Band gap across crystals of four elements: looking for a match to the target

Using PBE in VASP, the band gap was calculated for one candidate at a time, to find which of 12 crystals of four elements reaches 3.754 eV, within 0.200 eV.

Below, each candidate is listed with its formation energy as found in earlier calculations.

```
candidate,structure,formation energy (eV/atom)
Na2LiAlF6,Fm-3m,-3.14
ZrSi2GeO8,I-4,-2.41
Zr2AlAgO6,P4/mmm,-2.03
AlGa2BiN4,Pm,-0.21
K2NiAgF6,Fm-3m,-2.07
Ba2TiSi2O8,P4bm,-3.05
BaZr2GeO6,Pmm2,-2.81
CrCuAsI,R3m,0.10
DyBi2ClO4,P4/mmm,-1.99
Al3In2CuO8,Cm,-2.13
AlGaPN,Pmc2_1,-0.55
KScZr2O6,P4/mmm,-2.88
```

Among crystals of four elements, a higher formation energy has mostly gone with a smaller band gap in earlier results, and the search uses this.

Starting with Na2LiAlF6, the calculated band gap is 6.572 eV.

That is too high, so a crystal with a higher formation energy comes next: Zr2AlAgO6, with a formation energy of -2.03 eV/atom. It gives 0.000 eV.

A straight-line estimate through the last two results lands at a formation energy of about -2.66 eV/atom. Since BaZr2GeO6, at -2.81 eV/atom, is closest among the rest, it was run next and gave 3.215 eV.

Drawing a straight line through the two most recent results gives a formation energy of roughly -2.94 eV/atom. Among those left, KScZr2O6 (-2.88 eV/atom) is nearest, and its result is 1.650 eV.

Here KScZr2O6 moved the result away from the target, against expectation from the rule of thumb. The formation energy alone does not settle it, and we go on. Since the value is too low, the next candidate should have a lower formation energy. That is Ba2TiSi2O8, at -3.05 eV/atom, and it yields 3.852 eV.

This crystal meets the target of 3.754 eV and is the one we wanted. The search took five runs.